This search determined the biaxial strain in the (0001) plane at which the density of Li8GeO6 (R-3) equalled 3.126 g/cm³ within 0.005 g/cm³, using PBEsol in VASP 6.6.1. At no setting other than -0.8, 0, +0.8 and +1.6 % was a run possible.

The run at +0.8 % came first and gave 3.055 g/cm³. It was known that stretching a crystal usually lowers its density. As the value was too low, -0.8 % was chosen next, and it gave 3.123 g/cm³. The target of 3.126 g/cm³ was thereby met within the tolerance, and the search ended after two runs.